Determination of the biaxial strain in the (0001) plane that yields a target mean nearest-neighbour distance in Zn4TeSe2S (P3m1)

For Zn4TeSe2S (P3m1), the biaxial strain in the (0001) plane is sought that yields a mean nearest-neighbour distance of 2.4433 Å, with a tolerance of 0.0020 Å. Answers are obtained from r2SCAN calculations carried out with VASP. Runs could be performed exclusively at -2, -1, 0, +1 and +2 %, and no intermediate settings were considered.

The search starts at 0 % and returns 2.4350 Å. The value obtained so far is too low. Since stretching a crystal usually moves its atoms apart, the next run used +1 %, which gave 2.4422 Å. At +1 %, the result of 2.4422 Å satisfies the target of 2.4433 Å, concluding the search after two runs.